**The Young's modulus of Mg3ZnO4 (I4/mmm) and the biaxial strain in the (001) plane needed to reach a given value**

We now ask at which biaxial strain in the (001) plane the Young's modulus of Mg3ZnO4 (I4/mmm) reaches 224.95 GPa, to within 2.00 GPa, and we answer this with calculations using PBEsol in Quantum ESPRESSO 7.5. In answering this, we are restricted to the settings at which a run can be made, namely 0, +1.2, +2.4 and +3.6 %.

We begin at 0 %, where the calculation yields 268.86 GPa.
A value that is too high at an end of the range tells us which way to go, since settings exist on one side only. The next step is +2.4 %, and this run gives 240.78 GPa.
A straight line through the last two runs reaches the target at about +3.8 %. The nearest available setting is +3.6 %, which gives 226.03 GPa.
Since this is within the tolerance of the target, the search ends at this point.